A sequence of runs with PBE in VASP 6.6.1 is carried out to identify the pressure at which the lattice parameter b of Ta3As5 (Pmmm) equals 4.433 Å within 0.005 Å. The settings considered here are restricted to 0, 4, 8 and 12 GPa.

A first calculation at 0 GPa gives 4.500 Å.

It is known that pressure usually shortens the lattice parameters. With the current value too high, the calculation was therefore repeated at 4 GPa, which yielded 4.466 Å.

A straight line through the last two runs reaches the target at about 7.9 GPa. The nearest available setting, 8 GPa, gives 4.435 Å.

This meets the target: at 8 GPa, a value of 4.435 Å is obtained, after three runs in total.